Which of 13 crystals that contain copper has a net spin moment per atom of 0.366 μB, within 0.030 μB? We calculate the net spin moment per atom of one candidate at a time with LDA in Quantum ESPRESSO 7.5. We take the structures as relaxed with PBEsol and do not relax them again. Earlier work has calculated the density of states near the Fermi level for all candidates. The table lists them.

\begin{tabular}{lr}
\hline
candidate & DOS within 0.2 eV of the Fermi level (states/eV per atom) \\
\hline
MgCuO2 (P3m1) & 0.7 \\
CoNi2Cu (P3m1) & 1.1 \\
CoNi2Cu (P-6m2) & 1.2 \\
CoCu3 (C2/m) & 0.8 \\
Al2Co3Cu3 (Amm2) & 0.9 \\
CdCuO2 (P3m1) & 0.7 \\
La2CoCuSb4 (P-4m2) & 0.7 \\
Co2NiCu (R3m) & 0.9 \\
Ni3Cu4 (I4/mmm) & 0.9 \\
CoCu (WC type) & 1.1 \\
CoNi2Cu (I-4m2) & 1.1 \\
CoCuAgSn (F-43m) & 0.7 \\
AlCoCu2 (P4mm) & 0.5 \\
\hline
\end{tabular}

Earlier data on crystals that contain copper suggest that the density of states near the Fermi level and the net spin moment per atom rise together: a higher density of states near the Fermi level mostly comes with a larger net spin moment per atom. The choice of candidates follows this.

1. The search starts with AlCoCu2. Its net spin moment per atom is 0.010 μB.
2. That is too low, so we pick a crystal with a higher density of states near the Fermi level: CdCuO2, with 0.7 states/eV per atom. It gives 0.140 μB.
3. The result falls short. The next candidate, CoCu3, has a higher density of states near the Fermi level of 0.8 states/eV per atom and yields 0.353 μB.

This is the crystal the search is after, found after three runs.